### CdTe (zinc blende): setting minimum direct gap by pressure

Search over pressure for CdTe (zinc blende). Target minimum direct gap: 0.836 eV ± 0.010 eV. Method PBEsol, program VASP. The available settings are 0, 1.5, 3 and 4.5 GPa, and no others can be run.

The starting run, at 0 GPa, yields 0.646 eV. Run one sat at the edge of the available settings and came out too low. With one side left to search, 1.5 GPa is next. Result: 0.744 eV. Straight-line estimate: 2.9 GPa. Next run at 3 GPa, the nearest available, returns 0.832 eV. The target is met within tolerance after three runs. No further runs.